Calculations with PET-OMat-S in UPET are used to find the biaxial strain in the (11-20) plane at which the density of GaAlN2 (P3m1) comes to 4.72 g/cm³, allowing a deviation of 0.01 g/cm³. It should be understood that results can be obtained solely at -1.5, -0.75, 0, +0.75 and +1.5 %.

The first run, at 0 %, gives 4.63 g/cm³. At this stage the result is too low. It is known that stretching a crystal usually lowers its density, and the search therefore moves to -0.75 %, where the value is 4.68 g/cm³. According to a straight line through the last two points, the target lies at about -1.35 %. Of the available settings, -1.5 % is nearest. It yields 4.73 g/cm³. The deviation from the target is within the tolerance, and the search ends here.